### SbSeI (Pnma): finding the right share of Se replaced by S for a target density

Goal for SbSeI (Pnma): find the share of Se replaced by S at which its density reaches 5.66 g/cm³, within 0.03 g/cm³. We calculate this with PBE+D3(BJ) in VASP. The available settings are limited to 0, 25, 50, 75 and 100 %, and the answer must be sought among these.

First run at 0 %: 5.90 g/cm³. Since the first run already used an extreme setting and its value was too high, the search can only move one way. 25 % is next and gives 5.78 g/cm³. Going by a linear estimate, about 50 %. The nearest setting is 50 %, giving 5.64 g/cm³. That is within the tolerance, so the search stops here after three runs.